FeNiPt2 (Pmmm): adjusting strain along [001] under uniaxial stress to reach a chosen uniaxial stress

We look for the strain along [001] under uniaxial stress that gives FeNiPt2 (Pmmm) a uniaxial stress of 3.0 GPa, to within 0.7 GPa, using PBEsol in VASP. The only settings we can calculate are -2.4, -1.2, +1.2 and +2.4 %.

Starting point +2.4 %. Result: 5.9 GPa.

The value so far is too high. Since more stretching needs more tensile stress, the next run moves to +1.2 %, which gives 3.3 GPa.

That lies close enough to 3.0 GPa, and the search ends after two runs.